Finding a crystal with a set elastic constant C12 among crystals that contain tin

Of 14 crystals that contain tin, we looked for one with an elastic constant C12 of 102 GPa to within 5 GPa, calculating the elastic constant C12 with SevenNet-0+D3(BJ) in SevenNet 0.13.0 for one candidate at a time. The mean nearest-neighbour distance of each candidate was known from earlier calculations:

```
candidate           mean nearest-neighbour distance (Å)
Sn3N4 (P6_3/m)                                    2.045
RbKSn2O3 (R-3m)                                   2.334
Zn2GeSnO6 (R3)                                    1.964
Zn2SiSnO6 (R3)                                    1.885
MgCdGeSnO6 (R3)                                   1.990
HfSn3SeS7 (P3m1)                                  2.582
Cd4SiSnO8 (F-43m)                                 1.956
NaSn2BiO6 (P4/mmm)                                2.180
Mg2SiSnO6 (R3)                                    1.889
MgCdSn2O6 (R3)                                    2.079
Si5SnN8 (F-43m)                                   1.868
ZnSnO2 (I4mm)                                     2.098
Sn3Se5S (P3m1)                                    2.706
KLaSn2O6 (P4/mmm)                                 2.193
```

In earlier results for crystals that contain tin, the elastic constant C12 was mostly lower when the mean nearest-neighbour distance was larger. The candidates were chosen with this in mind.

The search began with Zn2GeSnO6, at 154 GPa. The value exceeded the target, so we moved to a larger mean nearest-neighbour distance and took NaSn2BiO6 (2.180 Å), which gave 74 GPa. Following a straight line through the last two points to a mean nearest-neighbour distance of about 2.104 Å, we chose ZnSnO2 (2.098 Å). The result was 104 GPa. It met the target of 102 GPa, so no further crystals were examined.